A band gap of 0.887 eV, with a tolerance of 0.090 eV, is to be found among 12 crystals that contain aluminium. Each candidate is calculated separately with PBE in VASP 6.6.1. The following table lists the previously calculated formation energy of each candidate.

| candidate | structure | formation energy (eV/atom) |
|---|---|---|
| AlCoRuGe | P4mm | -0.3943 |
| TiAl3 | Cu3Au type | -0.3759 |
| Li2AlGaGe2 | Ima2 | -0.2812 |
| ZnCrAlS4 | Imma | -0.8920 |
| Al3GaB2P6 | Cm | -0.3355 |
| Al2Au2TeSe3 | C2 | -0.4413 |
| AlInSe3 | R3c | -0.6009 |
| Al3Ga2InN6 | P1 | -0.8221 |
| Al3AsP2 | I-4m2 | -0.5756 |
| Al3InN4 | C2/m | -0.6990 |
| Sc2AlN3 | Immm | -1.5799 |
| Al3NiAg | P3m1 | -0.3049 |

Earlier results for crystals that contain aluminium indicate that those with a higher formation energy mostly have a smaller band gap, and the choice was guided by this.

1. A first calculation for Al3AsP2 yields 1.521 eV.
2. To bring the result down, Al3GaB2P6 was tried, having a higher formation energy of -0.3355 eV/atom. It gives 0.708 eV.
3. The linear estimate based on the last two points gives a formation energy of about -0.3884 eV/atom. Among the candidates not yet calculated, AlCoRuGe is closest at -0.3943 eV/atom. It gives 0.000 eV.
4. For AlCoRuGe, the result went the wrong way despite its formation energy. Other factors besides formation energy clearly play a part, so further candidates are calculated. As the result is below the target, Al2Au2TeSe3 was chosen next for its lower formation energy (-0.4413 eV/atom). This gives 0.922 eV.

This crystal is thus the one that was sought, found after four runs.